The aim was a minimum direct gap of 1.05 eV for CdSnO2 (P4mm), within 0.01 eV, by varying the pressure. Calculations used rev-vdW-DF2 in VASP. Only 0, 1, 2 and 3 GPa are available as settings for the runs.

At 0 GPa, the result is 1.14 eV.

An extreme setting was tried first. It gave a value that was too high, which left settings on one side only. The second run, with 2 GPa, gave 1.08 eV.

A straight line through the last two runs points to about 3.0 GPa. The run at 3 GPa, the nearest setting, gives 1.05 eV.

This lies within the tolerance, which ends the search after three runs.